Among 16 films with (10-10) faces, the crystal with an ionisation energy of 6.2 eV, within 0.1 eV, was searched for by calculating candidates individually with r2SCAN in VASP 6.6.1. The crystal structures used in these calculations had previously been relaxed with PBE.

Earlier calculations provide the band gap of each candidate. These are collected in the following table.

| candidate | crystal structure | film | band gap (eV) |
|---|---|---|---|
| InN(10-10) | wurtzite | 12.4 Å | 0.35 |
| SiGe3(10-10) | P6_3mc | 13.9 Å, H-capped | 0.86 |
| MgS(10-10) | P6_3mc | 3.5 Å | 1.53 |
| Zn4S3O(10-10) | – | 13 Å, O at the surface | 2.10 |
| K2PtF6(10-10) | P-3m1 | 5.1 Å | 2.86 |
| BN(10-10) | wurtzite | 8.8 Å | 4.28 |
| KAlMo2O8(10-10) | P-3m1 | 9.7 Å | 0.70 |
| CdTe(10-10) | wurtzite | 16.2 Å | 1.48 |
| Al2GaB3P3N3(10-10) | P31m | 4.8 Å | 1.77 |
| YAl2N3(10-10) | P-3m1 | 13.4 Å | 0.55 |
| GaN(10-10) | wurtzite | 11.2 Å | 1.81 |
| Sc2AlN3(10-10) | P-3m1 | 10.8 Å | 1.16 |
| CdS(10-10) | wurtzite | 10.9 Å | 1.82 |
| HfTa2O6(10-10) | P-3m1 | 6.3 Å | 0.19 |
| MgTe(10-10) | wurtzite | 8.0 Å | 3.04 |
| CaMgS2(10-10) | R-3m | 6.7 Å | 2.29 |

For films with (10-10) faces, previous calculations indicate that those with a larger band gap mostly also have a higher ionisation energy, and the next candidate was chosen on this basis.

For the first candidate, Zn4S3O(10-10), the calculation gave 5.8 eV. To raise the value, a candidate with a larger band gap was selected. CaMgS2(10-10), with 2.29 eV, gave 5.3 eV. The result for CaMgS2(10-10) moved away from the target, contrary to the rule of thumb, which indicates that the band gap is not the only factor. The search was nevertheless continued. Since the value was too low, MgTe(10-10) was calculated next, its band gap of 3.04 eV being larger. The result was 6.1 eV. This crystal thus satisfies the target of 6.2 eV and concludes the search.